## Finding the biaxial strain in the (0001) plane that gives GaBP2 (P3m1) a chosen mean nearest-neighbour distance

Using Quantum ESPRESSO with PBEsol, we search for the biaxial strain in the (0001) plane at which GaBP2 (P3m1) reaches a mean nearest-neighbour distance of 2.082 Å, within 0.001 Å. Calculations are available only at the following settings: 0, +1, +2 and +3 %.

The first run, at 0 %, gives 2.074 Å.

The value so far is too low. Since stretching a crystal usually moves its atoms apart, the next setting should lie on the side this indicates, so we try +1 %. It gives 2.082 Å. This meets the target. At +1 % the value is 2.082 Å, and the search took two runs.